At which pressure does the linear thermal expansion coefficient at 300 K of Al2Cu (I4/mcm) reach 13.8 ×10⁻⁶/K, within 0.2 ×10⁻⁶/K? This is determined by calculations with PBEsol in VASP. No settings other than 0, 1.5, 3 and 6 GPa were considered in the calculations.

The search is started at 0 GPa, where 14.8 ×10⁻⁶/K is obtained.

A value that was too high was obtained in the first run, which used one of the two extreme settings. The remaining candidates all lay on one side, and 1.5 GPa was taken next. The result was 13.9 ×10⁻⁶/K.

This value lies within the tolerance, so the search was concluded after two runs.